## Finding a target effective hole mass among crystals that contain lanthanum

Calculations with r2SCAN in VASP are used to identify which of 9 crystals that contain lanthanum has an effective hole mass of 0.58 mₑ, to within 0.04 mₑ. They are done one candidate at a time. The following table gives the band gap of the candidates, as obtained in earlier calculations.

| candidate | structure | band gap (eV) |
|---|---|---|
| LaAl2BiO6 | Imm2 | 3.83 |
| La2ScAlS6 | P4/mmm | 1.37 |
| La2HfS2N2 | P-6m2 | 0.43 |
| LaHS | P4/nmm | 0.41 |
| La3Lu4ScS12 | Pm | 2.30 |
| LaLuO3 | Pnma | 4.73 |
| Na2LaYO4 | C2/m | 4.64 |
| LaSc3Bi2O9 | Cm | 2.65 |
| LaLuScAlO6 | R3 | 4.42 |

In earlier results for crystals that contain lanthanum, the band gap and the effective hole mass mostly rise together: a larger band gap goes with a larger effective hole mass. This is used to select the next candidate. The search opens with La2HfS2N2. Its effective hole mass is 0.29 mₑ. This is too low, so a crystal with a larger band gap is chosen next: La2ScAlS6, with a band gap of 1.37 eV. It gives 0.50 mₑ. Since the value lies below the target, La3Lu4ScS12 follows, with its larger band gap of 2.30 eV. It yields 0.58 mₑ. This agrees with the target of 0.58 mₑ within the tolerance, which identifies the crystal sought after three runs.